Among 10 chlorine-doped crystals, I look for one with a substitution energy of 5.4 eV, allowing 0.2 eV either way. Each candidate is calculated separately with PBEsol in the unnamed plane-wave code.

I start from the distance to the site's neighbours of each candidate, known from earlier calculations:

```
candidate    crystal structure                      defect  mean distance to neighbours (Å)
GeTe2O6                 P2_1/c  Cl-doped, cell of 36 atoms                           2.6105
ZnHgS2                    P3m1  Cl-doped, cell of 36 atoms                           2.7503
KNaTa2O6                P4/mmm  Cl-doped, cell of 40 atoms                           2.3939
ZnCuO2                    P3m1  Cl-doped, cell of 36 atoms                           2.3765
Cd7HgTe2Se6               Amm2  Cl-doped, cell of 32 atoms                           2.8050
CaCu2O3                   Pmmn  Cl-doped, cell of 48 atoms                           2.1073
La2Si2O7                P2_1/m  Cl-doped, cell of 44 atoms                           2.0897
OsS2                      Pa-3  Cl-doped, cell of 48 atoms                           2.4177
Cr2O3                     R-3c  Cl-doped, cell of 40 atoms                           2.2072
Ti7WC4                     R3m  Cl-doped, cell of 24 atoms                           2.2744
```

Earlier results on chlorine-doped crystals link a larger distance to the site's neighbours to a lower substitution energy in most cases, and I rely on that when picking candidates.

The first candidate is Cl-doped Cr2O3. Its substitution energy comes out as 4.8 eV. The value falls short of the target, so I move to Cl-doped CaCu2O3, whose distance to the site's neighbours of 2.1073 Å is smaller. The calculation gives 2.0 eV. The rule of thumb fails for Cl-doped CaCu2O3: its result lies further from the target. So the distance to the site's neighbours is only part of the picture, and I keep searching. To bring the value up, I go to a crystal with a smaller distance to the site's neighbours: Cl-doped La2Si2O7 (2.0897 Å). It gives 5.5 eV. With this crystal I have found the one with 5.4 eV, after three runs in all.